To establish the share of N replaced by As at which the volume per atom of AlGa2N3 (Pm) equaled 11.47 Å³ to within 0.60 Å³, a series of PET-OMat-S calculations was run in UPET. Only the settings 0, 33.3, 66.7, 83.3 and 100 % were available for the calculations.

At 83.3 %, the initial run resulted in 21.03 Å³. The result exceeded the target. Since one run could not indicate the direction, a further run followed at 100 %, which gave 23.73 Å³.

A straight line through the last two runs reached the target at about 24 %. The nearest available setting, 33.3 %, gave 15.63 Å³. Continuing in the same direction beyond the last setting, a run at 0 % gave 11.38 Å³. The target of 11.47 Å³ was thus met within the tolerance, and no further runs were made.